## Finding the share of Sn replaced by Si that gives Sn (I4_1/amd) a chosen volume per atom

This search looks for the share of Sn replaced by Si that gives Sn (I4_1/amd) a volume per atom of 24.06 Å³. The tolerance is 0.60 Å³. Each run uses PBEsol in VASP 6.6.1. Only 0, 25, 62.5, 75 and 100 % can be used. Other settings are not available for runs.

A first calculation at 62.5 % gives 19.58 Å³. Too low so far. To find the direction, the next run is at 100 %. The result is 15.04 Å³. A straight line through the last two runs reaches the target at about 25 %. The nearest available setting is 25 %. It gives 24.04 Å³. The target is met. The search ends here, after three runs.